Target: a density of states near the Fermi level of 0.64 states/eV per atom, within 0.04 states/eV per atom, among 13 crystals of space group Cmmm that contain iridium. Method: r2SCAN in VASP, one candidate per run.

The mean atomic mass of each candidate is already known and is listed below.

```
candidate   mean atomic mass (u)
IrWO4                      73.34
Al4CuPt2Ir                 94.23
VIrO4                      51.19
IrW                       188.03
Cu3Ir                      95.71
Al4NiPt2Ir                 93.63
PtIr                      193.65
IrRuO4                     59.55
MnIr                      123.58
Al4CoPtIr2                 93.30
YCoIr4                    152.79
PtIr7                     192.58
Al3Cu2Ir                   66.71
```

For crystals of space group Cmmm that contain iridium, earlier results suggest that the mean atomic mass and the density of states near the Fermi level mostly rise together. Candidates with a higher mean atomic mass are therefore expected to have a higher density of states near the Fermi level. YCoIr4 is calculated first, and its density of states near the Fermi level is 1.25 states/eV per atom. The value is too high. We move to a lower mean atomic mass and take Al3Cu2Ir (66.71 u), which gives 0.23 states/eV per atom. A straight line through the last two results puts the target at a mean atomic mass of about 101.31 u. Of the remaining candidates, Cu3Ir comes nearest (95.71 u), and it gives 0.53 states/eV per atom. Since the value is too low, the next crystal should have a higher mean atomic mass. The choice is MnIr, at 123.58 u, and it yields 0.92 states/eV per atom. The search is concluded at this step. Given the rule that guided it and the values obtained, the mean atomic mass sought lies between 95.71 u and 123.58 u. Among the candidates that have not been tried, there is none in this range. For comparison, the closest result was that of Cu3Ir, at 0.53 states/eV per atom, after four runs in total.